One candidate at a time, PET-OMat-S calculations in UPET give the transverse speed of sound of 8 crystals of space group Cmmm until one reaches 2.96 km/s, within 0.04 km/s. Earlier calculations give the volume per atom of each candidate:

```
candidate	volume per atom (Å³)
MnFeNiPt	12.1
MnNi2Pt3Ru2	13.6
YOs2ReSi2	16.5
CrNi5	10.9
AlInFe4B4	9.8
MgCoF4	11.7
ZrTaCo4Si4	13.1
TaW	17.1
```

In earlier results on crystals of space group Cmmm, volumes per atom and transverse speeds of sound mostly move in opposite directions: a larger volume per atom, a lower transverse speed of sound. That guides the choice. Starting with MnNi2Pt3Ru2 gives 2.55 km/s. Below target, so MgCoF4 is chosen for its smaller volume per atom of 11.7 Å³. It yields 3.12 km/s. The last two points suggest, on a straight line, a volume per atom of about 12.2 Å³. With 12.1 Å³, MnFeNiPt is the closest remaining choice, giving 2.89 km/s. The search ends without a match. Judging by the results so far and the rule behind the search, the wanted crystal should have a volume per atom between 11.7 Å³ and 12.1 Å³. None of the untried candidates falls in that range. The closest result was that of MnFeNiPt, at 2.89 km/s.